The aim is to find the share of Ge replaced by Si at which Ge (diamond) has a density of 3.48 g/cm³ (tolerance 0.10 g/cm³). Calculations were run with SevenNet-0 in SevenNet 0.13.0. The available settings are limited to 0, 12.5, 62.5, 75 and 100 %.

Run 1 is at 12.5 % and gives 4.81 g/cm³. This is too high, and a single run does not show which direction to take, so a second run is made at 62.5 %. It gives 3.46 g/cm³. This meets the target within the tolerance, and the search finished after two runs.